Which of the 15 crystals that contain tin has a band gap of 0.999 eV, give or take 0.100 eV? I checked one candidate at a time with AM05 calculations in Quantum ESPRESSO 7.5. For the geometries, I used structures relaxed with r2SCAN.

Here are the known values of the mean atomic mass for all the candidates.

| candidate | mean atomic mass (u) |
|---|---|
| Ge3SnO8 (C2/m) | 38.7 |
| SnO2 (Pbca) | 50.2 |
| HfGe2SnO8 (I-4) | 47.5 |
| Cs2SnPbCl6 (Fm-3m) | 80.4 |
| SnSiO4 (Cc) | 35.1 |
| AuSn (P2_1/m) | 157.8 |
| Nb3Sn (Pm-3n) | 99.4 |
| Hf3SnO8 (C222) | 65.2 |
| Cs2SnPbBr2Cl4 (I4/mmm) | 89.3 |
| AuSn (NiAs type) | 157.8 |
| Ni2CuSn (F-43m) | 74.9 |
| AuSn (Cmcm) | 157.8 |
| Cs2SnPbBr6 (Fm-3m) | 107.1 |
| SnClF (P4/nmm) | 57.7 |
| Al2SnPbO6 (P4/mmm) | 47.6 |

The guide here was a trend from earlier results for crystals that contain tin, in which a higher mean atomic mass mostly comes with a smaller band gap.

The first candidate was Nb3Sn, and its band gap came out as 0.000 eV. That is too low, so the next candidate needed a lower mean atomic mass: Hf3SnO8, with 65.2 u. It gave 4.143 eV. A linear estimate from the last two results gives a mean atomic mass of about 91.2 u. The nearest candidate still left was Cs2SnPbBr2Cl4 (89.3 u), which gave 1.067 eV. Since this is within the tolerance, this crystal is the answer, found after three runs.